**Adjustment of strain along [001] under uniaxial stress to reach a target transverse strain in Sc2InN3 (I4/mmm)**

Calculations with PBEsol in ABINIT 10.8.3 are used to find the strain along [001] under uniaxial stress at which the transverse strain of Sc2InN3 (I4/mmm) comes to -0.59 %, to within 0.06 %. Calculations are available only at -2.4, -1.2, +1.2 and +2.4 %.

The search begins at -1.2 %, where the result is 0.31 %.

So far the result is too high. It is known that a crystal that is stretched in one direction usually shrinks across it. The search therefore moves to +2.4 %, and the result there is -0.56 %.

The value is thus close enough to the target of -0.59 %, and the search concludes.